# Adjusting biaxial strain in the (001) plane to reach a set density for Ca3SbAs (Pmm2)

This section looks for the biaxial strain in the (001) plane at which the density of Ca3SbAs (Pmm2) is 2.96 g/cm³, within 0.01 g/cm³. All runs use PET-OMAD-S in UPET. Calculations can be carried out only at the following settings: -1, 0, +1 and +2 %.

A first run at 0 % yields 2.99 g/cm³. So far the result is too high, and stretching a crystal usually lowers its density. This points to +1 % as the next setting, which yields 2.96 g/cm³. Here the result falls within the tolerance, which concludes the search.